## A target density among crystals of the CsCl type

Which of 11 crystals of the CsCl type has a density of 7.9 g/cm³, within 0.3 g/cm³? To find out, we calculate the density with rSCAN in GPAW, one candidate at a time.

We do not need to calculate the mean atomic mass, because it is already known for all candidates, and the table lists it.

| candidate | mean atomic mass (u) |
|---|---|
| ZrRu | 96 |
| ZnAu | 131 |
| CdAg | 110 |
| HfRu | 140 |
| ScRu | 73 |
| FeMo | 76 |
| MgAg | 66 |
| LaZn | 102 |
| CuSi | 46 |
| AlNi | 43 |
| AlRu | 64 |

A useful guide here comes from earlier results for crystals of the CsCl type. In these, a higher mean atomic mass is mostly found together with a higher density, and we chose candidates accordingly. Our first choice is HfRu, with a calculated density of 13.8 g/cm³. That lies above the target, so we move to FeMo, which has a lower mean atomic mass of 76 u. The calculation gives 9.2 g/cm³. The last two results define a straight line, which meets the target at a mean atomic mass of about 58 u. Of the remaining candidates, AlRu with 64 u is nearest to this, and it gives 8.0 g/cm³. This crystal fulfils the target of 7.9 g/cm³. It is the one we were looking for, found after three runs.